Using UPET with PET-OMat-S, a series of runs is made to locate the biaxial strain in the (001) plane at which the mean nearest-neighbour distance of Al3Ni5 (Cmmm) matches 2.406 Å to within 0.002 Å. Only the settings -3, -2, -1 and 0 % are available for these runs.

The search begins at 0 %, where the value is 2.450 Å. The value so far is too high. Since stretching a crystal usually moves its atoms apart, the next setting lies on the side this indicates, and -1 % gives 2.435 Å. Fitting a straight line to the last two results puts the target at roughly -2.9 %. The closest setting that can be used is -3 %, and it gives 2.405 Å. The result is within tolerance, which concludes the search.